In this example, the biaxial strain in its plane is sought at which the ionisation energy of Sb6Te8S (single layer) reaches 5.023 eV, within 0.009 eV. The question is answered by calculations with PBEsol in Quantum ESPRESSO. Runs are restricted to a fixed set of settings, namely 0, +0.8, +1.6 and +2.4 %.

To begin with, a calculation is made at 0 %. It gives 4.910 eV. The first run was made at an end of the range, and the value obtained was too low. Only the settings on one side therefore remain, so +1.6 % is tried next. It gives 5.025 eV.

The required accuracy has been reached, and the search is finished with two runs. For exactly 5.023 eV, a setting of about +1.572 % would be needed, if the runs are interpolated.